The question is at what strain along [001] under uniaxial stress the density of SnSe (rock salt) reaches 6.318 g/cm³, to within 0.008 g/cm³. It is answered by calculations with PBEsol in GPAW 26.7.0. We can run at -1.5, -0.75, 0, +0.75 and +1.5 % and at no other settings.

The first run, at -1.5 %, gives 6.354 g/cm³. -0.75 % was chosen next because stretching a crystal usually lowers its density and the last value was too high. It comes out at 6.313 g/cm³. That is near enough to 6.318 g/cm³. Search finished after two runs.